## Setting the biaxial strain in the (001) plane so that Sn4Te2SeS (Pm) has the required density

Task: determine the biaxial strain in the (001) plane for which the density of Sn4Te2SeS (Pm) equals 5.756 g/cm³ to within 0.006 g/cm³, using r2SCAN calculations in VASP. We may carry out runs at -0.8, 0, +0.8 and +1.6 % and at no intermediate or additional settings.

The first run, at 0 %, gives 5.724 g/cm³. So far the result is too low, and stretching a crystal usually lowers its density. This points to -0.8 %, where we obtain 5.759 g/cm³.

The result agrees with the target of 5.756 g/cm³ within the tolerance, so no further runs are needed. Interpolation between the runs puts the exact value of 5.756 g/cm³ at about -0.731 %.